This section finds the strain along [11-20] under uniaxial stress giving Si3Ge5 (P3m1) a mean nearest-neighbour distance of 2.390 Å, within 0.001 Å, using PBEsol calculations in GPAW. The permitted settings are -2.4, -1.6, -0.8 and 0 %. No other values can be requested.

Run 1: 0 %, result 2.403 Å. The current value is too high. Since stretching a crystal usually moves its atoms apart, the next setting is -1.6 %, which gives 2.394 Å.

The last two runs, joined by a straight line, give an estimate of -2.31 %. At -2.4 %, the nearest setting available, the result is 2.390 Å. This value meets the target within the tolerance, and the search is finished after three runs.

For reference, the complete list of runs follows, ordered by time of execution.

```
strain (%),mean nearest-neighbour distance (Å)
0,2.403
-1.6,2.394
-2.4,2.390
```